We are looking for a minimum direct gap of 0.81 eV, within 0.10 eV, among 10 crystals of four elements. The minimum direct gap is calculated for one crystal at a time, with rev-vdW-DF2 in CP2K 2026.2. The structures used here were relaxed beforehand with PBEsol.

The table below gives the mean atomic mass of each candidate, which is known beforehand.

| candidate | structure | mean atomic mass (u) |
|---|---|---|
| CsCSN | Pnma | 47.75 |
| Li2ScRhO4 | P-3m1 | 28.22 |
| BaCaTi2O6 | P4/mmm | 36.91 |
| Ba3ZrTi2O9 | P4mm | 49.53 |
| Mg2Zn3CdO6 | P3m1 | 37.76 |
| Ba3ZrSn2O9 | P4/mmm | 58.98 |
| K2Al2Sb2O7 | P-3m1 | 37.51 |
| AlGaIn3P5 | Imm2 | 59.60 |
| Ta3NbSe16I2 | F222 | 97.87 |
| BaZnAsF | P4/nmm | 74.16 |

To choose the next candidate, we use a trend from earlier results for crystals of four elements: where the mean atomic mass is higher, the minimum direct gap is mostly smaller.

Our first calculation is for K2Al2Sb2O7, and it gives a minimum direct gap of 3.54 eV.

Since the result exceeds the target, the next candidate has a higher mean atomic mass. This is BaZnAsF (74.16 u), which gives 0.18 eV.

A linear estimate from the last two results suggests a mean atomic mass of roughly 67.29 u. We take AlGaIn3P5, whose mean atomic mass of 59.60 u is nearest, and get 1.08 eV.

The search ends without finding a suitable crystal. By our rule and the values computed so far, the mean atomic mass should lie between 59.60 u and 74.16 u, yet none of the remaining candidates falls there. The closest result was for AlGaIn3P5, which gave 1.08 eV.